The search described here concerns the pressure at which the density of CaY2CrO6 (R-3) attains 5.043 g/cm³, allowing a deviation of 0.020 g/cm³. It relies on calculations with PBEsol, run in VASP. The set of permitted settings comprises 0, 4, 8 and 12 GPa and nothing beyond these.

The first run, at 0 GPa, gives 4.882 g/cm³. The result so far is too low. The relation that pressure raises the density determines the side on which the search continues, and the calculation at 8 GPa yields 5.187 g/cm³. A linear estimate based on the last two results places the target near 4.2 GPa. The run is therefore made at 4 GPa, the closest available setting, and yields 5.042 g/cm³. The target is thereby reached within the tolerance, and the search closes after three runs.